### CdTe (zinc blende): reaching a target mean nearest-neighbour distance by varying the share of Te replaced by S

At which share of Te replaced by S does the mean nearest-neighbour distance of CdTe (zinc blende) reach 2.5791 Å, within 0.0100 Å? We answer this with calculations using LDA in GPAW 26.7.0. Only a fixed set of settings is available. These are 0, 25, 50, 75 and 100 %.

We begin with 0 %. This gives 2.7662 Å. The first run sits at one end of the available settings. Its value is too high. Settings on one side remain to be tried. Next comes 25 %, with a result of 2.6186 Å. The last change helped, but not enough. We go on to 75 %, which gives 2.5381 Å. By a straight line through the last two points, the target lies at about 50 %. We run at 50 %, the nearest setting. This gives 2.5808 Å. This result matches 2.5791 Å within the tolerance. So the search is complete.